This search asks at which pressure CoNiMo2Si8 (P2/m) reaches a lattice parameter a of 6.07 Å, within 0.01 Å. MACE with MACE-MPA-0 supplies the values. The available runs use 0, 4, 8 and 12 GPa, and nothing lies in between.

The search begins at 0 GPa, which gives 6.18 Å.
At this point the value is too high. The next run uses 8 GPa, because pressure usually shortens the lattice parameters, and it gives 6.07 Å.
The search ends after two runs, at 8 GPa, where the value of 6.07 Å meets the target of 6.07 Å.